The aim is to find, among 14 crystals that contain oxygen, a crystal with an effective electron mass of 0.35 mₑ within 0.06 mₑ. Candidates are calculated one after another with AM05 in SIESTA. Structural relaxation was done beforehand, with r2SCAN. Below, the band gap of each candidate is given as found in earlier calculations.

```
candidate     structure  band gap (eV)
Ba2ZrTiO6          Pmm2           2.29
CsLuTi2O6          Amm2           2.42
Ba2TiSnO6          Pmm2           1.81
SiGeO4           P6_3mc           4.36
SrTa2Bi2O9       I4/mmm           2.03
Lu2YSc3O9          P3m1           3.33
Zr3N2O3          Cmc2_1           2.72
Tl2CO3             C2/m           2.27
WSnO4             P2_13           3.60
Ba2ZrTiO6        P4/mmm           2.18
Mg2Zn2SiSnO8       C2/m           2.01
AlInO3             Imma           1.83
HfTiO4           Pmc2_1           2.73
Ba2SrTi3O9         Cmmm           1.72
```

Earlier results for crystals that contain oxygen show that those with a larger band gap mostly have a larger effective electron mass. This guides the choice of candidates.

For Tl2CO3, the first candidate, the calculated effective electron mass is 0.50 mₑ. Too high. A smaller band gap should help, so Ba2ZrTiO6 (P4/mmm) (2.18 eV) comes next and yields 0.58 mₑ. Against expectation, Ba2ZrTiO6 (P4/mmm) gives a value further from the target, so the band gap is only part of the picture. The search continues. To bring the value down, the search moves to a smaller band gap. With 2.01 eV, Mg2Zn2SiSnO8 is chosen, and it gives 0.31 mₑ. The result is close enough to 0.35 mₑ, so this crystal is the one the search was looking for.